A crystal with a refractive index of 1.849, within 0.010, is sought among 11 crystals of space group P4_12_12. One candidate at a time is calculated with PBEsol in VASP.

For each candidate, the minimum direct gap has been calculated before. These values are summarised in the table that follows.

```
candidate  minimum direct gap (eV)
LiGaO2                         3.3
TeO2                           2.9
LiScO2                         4.3
NaAlO2                         3.6
SiO2                           5.6
GeF2                           4.2
CO2                            6.7
SnF2                           3.7
LiInO2                         1.7
LiAlO2                         4.6
PbF2                           4.2
```

We rely on a trend found in earlier results for crystals of space group P4_12_12. A larger minimum direct gap there mostly comes with a lower refractive index. This trend informs which candidate to try. The first calculation, for TeO2, gives 2.479. Too high a result calls for a larger minimum direct gap. The candidate CO2, at 6.7 eV, gives 1.819. This result is too low, so the next candidate should have a smaller minimum direct gap. It is SiO2, with a minimum direct gap of 5.6 eV, and gives 1.501. Against expectation, the result for SiO2 is further from the target. The minimum direct gap gives only a rough guide. Since the value is too low, SnF2 is taken next for its smaller minimum direct gap of 3.7 eV. The result is 1.917. This result is too high, so the next candidate should have a larger minimum direct gap. It is PbF2, with a minimum direct gap of 4.2 eV, and gives 1.855. The result agrees with the target of 1.849 within the tolerance. This crystal is the one looked for.